Here we search for the biaxial strain in the (0001) plane that gives AlIn3P4 (R3m) a volume per atom of 25.1 Å³, within 0.1 Å³, using GFN1-xTB in tblite 0.8.0. The choice is limited to -2, -1, 0, +1 and +2 %, the only settings at which runs can be made.

The search begins at −1 %, which gives 24.8 Å³. The value is too low. Since stretching a crystal usually gives it more volume, the next setting to try is +1 %, which gives 25.4 Å³. A straight line through the last two runs reaches the target at about 0.0 %. The nearest available setting is 0 %, which gives 25.1 Å³. This is within the tolerance, so the search stops here.

Here are all the runs from this text, in the order they were carried out.

| strain (%) | volume per atom (Å³) |
|---|---|
| −1 | 24.8 |
| 1 | 25.4 |
| 0 | 25.1 |